# Dependence of the lattice parameter b of In4Sb3As (Amm2) on share of Sb replaced by P

The aim was to find the share of Sb replaced by P at which the lattice parameter b of In4Sb3As (Amm2) reached 8.773 Å, within 0.040 Å. This was determined by calculations with PBE in VASP 6.6.1. No settings other than 0, 33.3, 66.7 and 100 % could be used for the runs.

The search began at 0 %, where the result was 9.251 Å. Because the opening run sat at an extreme of the range and its result exceeded the target, the search continued from the one side left open. Setting 66.7 % was tried next and yielded 8.760 Å. This value satisfied the tolerance set for the target, and the search finished after two runs in total.